At which strain along [111] under uniaxial stress does the transverse strain of Co3InN (Pm-3m) reach 0.269 %, within 0.060 %? PBE calculations in GPAW answer this. The set of possible settings consists of -2, -1, +1 and +2 % and nothing in between.

We begin with +1 %. The result is −0.296 %. We know that a crystal that is stretched in one direction usually shrinks across it. With the current value too low, this points to −1 %, which yields 0.310 %. With this run the target 0.269 % is met within the tolerance. The search is complete after two runs. Interpolation between the runs puts exactly 0.269 % at about −0.86 %.